### Search over share of Al replaced by Ti for a set density of states near the Fermi level in Al4CoNiRh2 (P4/mmm)

Calculations with LDA, run in SIESTA 5.4.2, are used to find the share of Al replaced by Ti at which Al4CoNiRh2 (P4/mmm) has a density of states near the Fermi level of 0.55 states/eV per atom to within 0.02 states/eV per atom. Structures come from an earlier relaxation with PBEsol. Calculations are restricted to 0, 25, 50, 75 and 100 %, with no values in between.

First run: 0.60 states/eV per atom at 25 %. This is too high, and one run does not show which way to move, so a second run is made at 0 %. It gives 0.48 states/eV per atom. The target of 0.55 states/eV per atom sits between the results for 0 % and 25 %, two neighbouring settings, and neither is close enough. 25 % gives the nearer value, 0.60 states/eV per atom. A linear fit between the two suggests about 15 %.